Matching a required minimum direct gap within a set of crystals of space group Ima2

Among 9 crystals of space group Ima2, a crystal with a minimum direct gap of 4.9 eV (tolerance 0.1 eV) was sought. Each candidate was calculated in turn with r2SCAN in GPAW. The table below gives the known mean atomic mass for every candidate.

```
candidate,mean atomic mass (u)
In2TeS,97.32
In2Pb2O5,80.45
GeSnSeS3,61.08
SnSiO4,35.13
SiGeO4,27.45
Ba2In2O5,64.92
MgSnTeSe,87.40
CdZnS2,60.48
TeSeO4,45.09
```

Among crystals of space group Ima2, earlier data showed mean atomic mass and minimum direct gap mostly moving in opposite directions: a higher mean atomic mass usually meant a smaller minimum direct gap. Candidates were picked accordingly. In2Pb2O5 was calculated first. Its minimum direct gap came out at 1.7 eV. Too low. The next candidate, SnSiO4, had a lower mean atomic mass (35.13 u) and gave 3.2 eV. The value was below the target. SiGeO4 followed, with a lower mean atomic mass of 27.45 u, and yielded 5.0 eV. This crystal fulfilled the target, 4.9 eV, and the search ended after three runs.